## Which of the crystals of space group P1 has the required density

The task is to find a crystal with a density of 6.75 g/cm³, within 0.10 g/cm³, among 14 crystals of space group P1. The density of each candidate is computed separately with PET-MAD-S 1.6 in UPET 0.3.1.

Known values of the mean atomic mass for the candidates are as follows.

| candidate | mean atomic mass (u) |
|---|---|
| Zn2Sn2SbAsP2 | 78.35 |
| Al2GaIn3As4P2 | 69.15 |
| Ba2Se3S | 90.61 |
| Si4Ge4Sn3Pb | 80.52 |
| AlGa2InSb3P | 84.69 |
| Zn2Cd2SnTe5 | 111.23 |
| Cd2Cu4Si2Te7Se | 94.21 |
| Zn2CdHg3Te6 | 134.21 |
| Al5SbAs2P2 | 46.85 |
| Cu2HgSiTe3Se | 102.19 |
| Zn3Cd3Te4SeS | 96.23 |
| Si10Ge5Sn | 47.67 |
| Nb2AsP | 72.93 |
| Mg2Zn2TeSeS2 | 56.26 |

In earlier results for crystals of space group P1, crystals with a higher mean atomic mass mostly have a higher density. This rule, which applies to crystals of space group P1, directs the search.

We begin with Si10Ge5Sn and obtain 3.64 g/cm³. The result falls short of the target. We therefore choose Cu2HgSiTe3Se, whose mean atomic mass is higher (102.19 u), and obtain 6.34 g/cm³. A straight line through the last two results puts the target at a mean atomic mass of about 110.47 u. Of the remaining candidates, Zn2Cd2SnTe5 comes nearest (111.23 u). It gives 5.49 g/cm³. This departs from the rule of thumb, since the result for Zn2Cd2SnTe5 moved away from the target. The mean atomic mass is not all that counts. The search continues. Since the result falls short, the next pick has a higher mean atomic mass: Zn2CdHg3Te6 at 134.21 u, yielding 6.78 g/cm³. At 6.78 g/cm³, Zn2CdHg3Te6 fulfils the condition, and the search is complete after four runs.